Finding the biaxial strain in the (0001) plane that gives Ge3N4 (P6_3/m) a chosen minimum direct gap

We want to know at which biaxial strain in the (0001) plane the minimum direct gap of Ge3N4 (P6_3/m) comes to 2.097 eV, allowing a deviation of 0.010 eV. Calculations with revTPSS in VASP give the answer. Before these calculations, the structures had been relaxed with another method, PBE. Keep in mind that the settings are fixed in advance. Only -1.5, -1, -0.5 and 0 % can be used.

At 0 %, the first run gives a value of 1.817 eV. The first run used a setting at one end of the range, and its value came out too low. Only settings on one side remain, so the next run uses −0.5 %. It gives 1.919 eV. A linear estimate from the last two runs puts the target near −1.37 %. The nearest setting we can use is −1.5 %. It gives 2.100 eV. With this result close enough to 2.097 eV, the search ends after three runs.